Among 12 crystals of space group C2/m, the aim is to find one whose effective hole mass equals 0.876 mₑ to within 0.060 mₑ. Candidates are calculated one after another with PBEsol in VASP 6.6.1.

Earlier calculations give the minimum direct gap of each candidate, listed in the following table.

| candidate | minimum direct gap (eV) |
|---|---|
| RbK5Cl6 | 5.0 |
| Cs2CuAuO2 | 1.2 |
| ZnSn2O3 | 1.6 |
| SrYbMg4Bi4 | 0.4 |
| Ca5SeS4 | 2.5 |
| SiGe | 0.7 |
| MgCd2C3N6 | 2.6 |
| Sc2AlIn3N6 | 2.1 |
| BaYbMg4Bi4 | 0.3 |
| V2ZnO6 | 2.2 |
| Cs2CuAgO2 | 1.3 |
| NaSc2AgO4 | 2.8 |

The choice of candidates is guided by earlier results for crystals of space group C2/m, in which a larger minimum direct gap mostly coincides with a larger effective hole mass.

Starting with Sc2AlIn3N6, the effective hole mass is found to be 0.543 mₑ. To raise the value, the next candidate is MgCd2C3N6, with a larger minimum direct gap of 2.6 eV. Its result is 0.869 mₑ. The crystal therefore meets the requirement, and no further candidate is examined.